Search among germanium-doped crystals for a target substitution energy

We look for a crystal among 14 germanium-doped crystals with a substitution energy of −1.0 eV, to within 0.1 eV. Each run covers one candidate, with PBEsol in VASP. The table lists the distance to the site's neighbours of each candidate as obtained in earlier calculations.

| candidate | crystal structure | defect | mean distance to neighbours (Å) |
|---|---|---|---|
| CoNiSi4 | P4/mmm | Ge-doped, −1% biaxial strain in the (001) plane, cell of 24 atoms | 2.3385 |
| GaB5As3P3 | P3m1 | Ge-doped, cell of 36 atoms | 2.3258 |
| ScInN2 | R-3m | Ge-doped, −2% biaxial strain in the (0001) plane, cell of 28 atoms | 2.2019 |
| SnSiO4 | P-42_1m | Ge-doped, cell of 24 atoms | 1.9213 |
| Al2GaP3 | C222 | Ge-doped, cell of 24 atoms | 2.3867 |
| ZnO | zinc blende | Ge-doped, cell of 32 atoms | 1.9047 |
| Al4SbAs2P | R3m | Ge-doped, cell of 32 atoms | 2.4416 |
| AlBP2 | P3m1 | Ge-doped, cell of 36 atoms | 2.4489 |
| Al2GaInN4 | Pm | Ge-doped, cell of 32 atoms | 1.8874 |
| Al4Sb3P | Pmm2 | Ge-doped, +2% biaxial strain in the (001) plane, cell of 32 atoms | 2.5030 |
| Al6Sb5As | Pm | Ge-doped, cell of 24 atoms | 2.4688 |
| Al3BAs4 | Amm2 | Ge-doped, cell of 32 atoms | 2.5777 |
| MnCo2Si | Heusler | Ge-doped, cell of 32 atoms | 2.4410 |
| AlFe2O4 | spinel | Ge-doped, cell of 28 atoms | 1.7861 |

In earlier results for germanium-doped crystals, the substitution energy is mostly lower where the distance to the site's neighbours is larger. This is used to pick candidates.

1. Ge-doped Al4SbAs2P comes first and gives 0.3 eV.
2. This is too high, so next is a crystal with a larger distance to the site's neighbours: Ge-doped Al4Sb3P, with 2.5030 Å. It gives 1.3 eV.
3. Ge-doped Al4Sb3P breaks the rule of thumb, moving the result away from the target. So distance to the site's neighbours is not all that counts, and the search goes on. Since the value is too high, we pick Ge-doped Al3BAs4, whose distance to the site's neighbours is larger at 2.5777 Å. The result is −1.0 eV.

With the target, −1.0 eV, met, this is the crystal sought. The search ends after three runs.